Calculations with SevenNet-l3i5 in SevenNet 0.13.0 were run to find the strain along [110] under uniaxial stress that brought the mean nearest-neighbour distance of WMoC (I-4m2) to 2.1014 Å within 0.0005 Å. The calculations could be set up at -1.6, -0.8, 0, +0.8 and +1.6 % and at no other settings.

The first run, at +0.8 %, gave 2.0976 Å. This was too low. With only one run, the direction was not yet known, so a second run was made at -0.8 %. It gave 2.1027 Å.

The target lay between the results at -0.8 % and +0.8 %, so 0 % was run next. It gave 2.1004 Å. The search was closed with no setting inside the tolerance. Results for -0.8 % and 0 %, which were neighbours in the available set, lay on either side of 2.1014 Å. 0 % gave the closer value, 2.1004 Å. A straight-line fit between them reached the target at approximately -0.35 %.